For Mg2ZnCd3Te6 (C222), the strain along [100] under uniaxial stress is varied until the volume per atom reaches 34.514 Å³, within 0.008 Å³. Each value comes from PBE in VASP. Runs are restricted to -0.5, 0, +0.5 and +1 %, and no other settings can be requested.

The search begins at 0 %, with a result of 34.451 Å³.

The current result is too low, and stretching a crystal usually gives it more volume. The search therefore moves to +1 % and obtains 34.528 Å³.

The target lies between the results at 0 % and +1 %, so the next run is at +0.5 %. It gives 34.490 Å³.

No setting reaches the target. +0.5 % and +1 % are neighbouring settings whose results bracket 34.514 Å³, but neither lies within the tolerance. The closer one is +1 %, with 34.528 Å³. A straight line between the two results reaches the target at about +0.82 %.